## Finding the share of Pd replaced by Ru at which Pd (fcc) reaches a target Debye temperature

Calculations with PET-OMAD-S in UPET determine at which share of Pd replaced by Ru the Debye temperature of Pd (fcc) reaches 517.36 K within 20.00 K. The accessible settings are limited to 0, 25, 50, 75 and 100 %.

We start at 100 %, which gives 561.75 K.

The first run used an extreme setting and gave a value above the target, so only settings on one side remain. The next is 50 %, which gives 443.33 K.

A straight line through the last two runs reaches the target at about 81 %. The nearest available setting, 75 %, gives 508.60 K.

This lies within tolerance, so the search stops after three runs.

The table below gives every run in chronological order.

| share replaced (%) | elastic Debye temperature (K) |
|---|---|
| 100 | 561.75 |
| 50 | 443.33 |
| 75 | 508.60 |